What strain along [100] under uniaxial stress puts the minimum direct gap of BN (Fmm2) at 5.877 eV? Within 0.007 eV is good enough. We try settings one by one with HSE06 in VASP. Before these runs, the structures had already been relaxed, using rev-vdW-DF2. We can't pick any setting we like. We can run at -2.4, -1.2, 0, +1.2 and +2.4 %, and only there.

Start with 0 %. It comes out at 5.916 eV. We're above the target. Which way to move? One run can't say. So we try -1.2 %, and get 5.949 eV. A linear estimate from the last two runs says about +1.4 %. Closest available is +1.2 %. It gives 5.882 eV. That is within the tolerance. We stop here.